We look among 15 crystals of four elements for one whose minimum optical phonon frequency is 100.68 cm⁻¹, to within 5.00 cm⁻¹. Each candidate is calculated separately with PET-OMAD-S in UPET 0.3.1. Here is the bulk modulus of each candidate, known from earlier calculations:

```
candidate,structure,bulk modulus (GPa)
V2WMoSi8,Cmm2,192.14
TiMoCN,P4/mmm,262.48
Zr2HfNbN4,Cmmm,259.27
InB5As3N3,Cm,135.32
ZnH4SN2,P2_1,29.44
ZnCd2HgSe4,P-4m2,53.36
GaB4P2N3,R3m,206.42
TaVCN,P31m,291.02
Zr2HfCN2,Imm2,235.17
Cd2Hg3Se2S3,R3m,55.05
YSc3InN5,I4mm,182.51
TiAlMoC,P-6m2,157.76
Al6GaBAs8,P-42m,72.21
ScRh6Te2C2,Pm,139.62
TaWSi2Ge2,C2/m,181.41
```

Among crystals of four elements, a higher bulk modulus has mostly gone with a higher minimum optical phonon frequency in earlier results, so the search uses that.

The first run, for TiAlMoC, gives 86.09 cm⁻¹. The result is below the target, so we move to a higher bulk modulus. YSc3InN5 has 182.51 GPa and gives 103.09 cm⁻¹. So this is the crystal we were looking for.